This section describes a search over 12 crystals of three elements. The target is a reflectance at 589 nm of 19.4 %, with a tolerance of 0.8 %, and each reflectance at 589 nm is computed with TASK in VASP 6.6.1, one candidate at a time. Before these calculations, the structures were relaxed with a different method, HSE06. For each candidate, the band gap from earlier calculations is listed here.

| candidate | structure | band gap (eV) |
|---|---|---|
| MgSiO3 | R-3 | 8.9 |
| SiC2N4 | Pn-3m | 5.6 |
| CuBSe2 | I-42d | 2.1 |
| MgSiO3 | Cmcm | 7.6 |
| PbTiO3 | P4mm | 2.9 |
| CuBS2 | I-42d | 2.3 |
| YAlO3 | cubic perovskite | 4.2 |
| Mg5ZnO6 | P-6m2 | 4.5 |
| Mg5CdO6 | P-6m2 | 3.2 |
| Al2TeS2 | I4_1md | 3.8 |
| Mg3BN3 | P4/mmm | 1.5 |
| MgGeP2 | I-42d | 2.2 |

In crystals of three elements, as earlier results show, the reflectance at 589 nm mostly decreases as the band gap becomes larger. This served as our guide in the search.

The first candidate is MgSiO3 (R-3), and its reflectance at 589 nm comes out as 5.4 %.

Since the value is too low, the next choice is YAlO3, with a smaller band gap of 4.2 eV. Its result is 10.1 %.

Too low, so we move to a smaller band gap. The candidate CuBSe2 has 2.1 eV and gives 25.3 %.

The next candidate is chosen with a straight line through the last two results, which meets the target at a band gap of about 2.9 eV. This is closest to PbTiO3 (2.9 eV), which gives 15.6 %.

A straight-line estimate through the latest two results gives a band gap of about 2.6 eV. Of the candidates not yet calculated, CuBS2 lies nearest, at 2.3 eV, and yields 22.8 %.

The search is stopped at this point. Taken together, the results and the search rule place the band gap of the wanted crystal between 2.3 eV and 2.9 eV, with 19.4 % as the aim. No untried candidate has a band gap inside that interval. The nearest value we obtained was 22.8 %, for CuBS2.